The aim was a lattice parameter a of 2.930 Å for OsAsP (Pmn2_1), to within 0.002 Å, by adjusting the pressure. The calculations used PBEsol in GPAW. The available settings are limited to 0, 2, 4, 6 and 8 GPa, so the answer has to be taken from among these.

At 2 GPa, the calculation gives 2.941 Å.

At this point the result is too high. It is known that pressure usually shortens the lattice parameters, so the search moves to 6 GPa. This gives 2.918 Å.

A straight line through the last two runs reaches the target at about 3.9 GPa. The nearest available setting is 4 GPa, which gave 2.929 Å.

This lies within the tolerance, so the search ends here.